**Crystals that contain titanium: search for a given density**

Goal: find among 10 crystals that contain titanium a crystal whose density is 4.242 g/cm³, within 0.200 g/cm³. Each candidate was calculated separately with SCAN in GPAW. The mean atomic mass was already known for every candidate and is listed below.

\begin{tabular}{lr}
\hline
candidate & mean atomic mass (u) \\
\hline
TiC (rock salt) & 29.9 \\
SrTiO3 (P4mm) & 36.7 \\
TiO2 (P4\_2/mnm) & 26.6 \\
BaTiO3 (Amm2) & 46.6 \\
TiCoAs (half-Heusler) & 60.6 \\
TiMoN2 (P-6m2) & 43.0 \\
TiSiO4 (Cmmm) & 23.3 \\
Ti2CuPt (P4mm) & 88.6 \\
TiRh (P4/mmm) & 75.4 \\
TiRh (CsCl type) & 75.4 \\
\hline
\end{tabular}

The choice followed earlier results for crystals that contain titanium, in which a higher mean atomic mass was mostly accompanied by a higher density. The search began with TiMoN2. Its density was 7.277 g/cm³. Too high. The next candidate, TiSiO4, had a lower mean atomic mass of 23.3 u and came out at 4.248 g/cm³. The target was met by TiSiO4 at 4.248 g/cm³.